# A search among crystals with the wurtzite structure for a chosen minimum optical phonon frequency

Calculations in the unnamed plane-wave code with r2SCAN give the minimum optical phonon frequency of one candidate at a time. The search covers 11 crystals with the wurtzite structure. The target is 18.12 cm⁻¹, within 2.00 cm⁻¹. Earlier calculations give the bulk modulus of each candidate. The table lists them.

| candidate | bulk modulus (GPa) |
|---|---|
| WN | 320.07 |
| CdO | 100.00 |
| CdSe | 51.42 |
| AcN | 80.08 |
| HgTe | 39.65 |
| ZnO | 150.10 |
| ZnSe | 64.96 |
| CdS | 60.39 |
| GaAs | 72.18 |
| LaN | 88.77 |
| TaN | 263.55 |

Among crystals with the wurtzite structure, a higher bulk modulus mostly goes with a higher minimum optical phonon frequency. Earlier results show this. We use it to pick the next candidate. For ZnSe, the first candidate, the calculation gives 54.57 cm⁻¹. Too high. We move to a lower bulk modulus and pick HgTe (39.65 GPa). The result is 17.21 cm⁻¹. The result matches 18.12 cm⁻¹ within the tolerance. The search among the crystals stops here.